**Control of mean nearest-neighbour distance in CeRu2Si2 (I4/mmm) by biaxial strain in the (001) plane**

We seek the biaxial strain in the (001) plane for which the calculated mean nearest-neighbour distance of CeRu2Si2 (I4/mmm) equals 2.5173 Å within 0.0006 Å. All runs use PBEsol in VASP. For this question, the available settings are -1.5, -1, -0.5 and 0 % only.

Starting at −1 %, the calculation gives 2.5226 Å. Result so far: too high. Physical basis for the next step: stretching a crystal usually moves its atoms apart. Next setting: −1.5 %, giving 2.5172 Å. The result lies within the tolerance of the target value, and the search stops after two runs.